The aim is to identify, among 12 point defects in crystals that contain aluminium, one with a maximum gap near the Fermi level of 2.286 eV within 0.100 eV, and to this end the candidates are calculated one at a time with LDA in the unnamed code.

The distance to the site's neighbours of each candidate, known from earlier calculations, is listed in the following table.

\begin{tabular}{lrrr}
\hline
candidate & crystal structure & defect & mean distance to neighbours (Å) \\
\hline
AlGa2N3 & P3m1 & Sn-doped, cell of 48 atoms & 2.070 \\
Al2Ga2As3P & R3m & Zn-doped, cell of 32 atoms & 2.376 \\
AlGa3P4 & P-43m & Sn-doped, cell of 32 atoms & 2.501 \\
Al3GaO6 & R3 & Sn-doped, cell of 40 atoms & 2.167 \\
Sr2TaAlO6 & Fm-3m & 8.33\% S & 2.337 \\
GaAlAs2 & P-4m2 & Si-doped, cell of 32 atoms & 2.384 \\
ScAlGaInO6 & R3 & Hg-doped, cell of 40 atoms & 2.214 \\
AlGaBi2O6 & R3 & Mg-doped, cell of 40 atoms & 2.196 \\
Al2GaInTeSe3 & – & Sn-doped, sheet, cell of 32 atoms & 2.677 \\
AlGaCu2Se4 & I-4 & Sb-doped, cell of 32 atoms & 2.512 \\
AlGaInAs3 & Cm & Mg-doped, cell of 36 atoms & 2.535 \\
Al2O3 & R-3c & Zn-doped, cell of 40 atoms & 2.011 \\
\hline
\end{tabular}

For point defects in crystals that contain aluminium, earlier results indicate that a larger distance to the site's neighbours mostly comes with a smaller maximum gap near the Fermi level. This relation is used to direct the search.

1. For the first candidate, Sb-doped AlGaCu2Se4, the result is 0.366 eV.
2. The result lies below the target, so the next candidate should have a smaller distance to the site's neighbours. This is Hg-doped ScAlGaInO6, whose distance to the site's neighbours is 2.214 Å, and it yields 2.275 eV.

The search therefore ends with this crystal, which matches the target of 2.286 eV after two runs.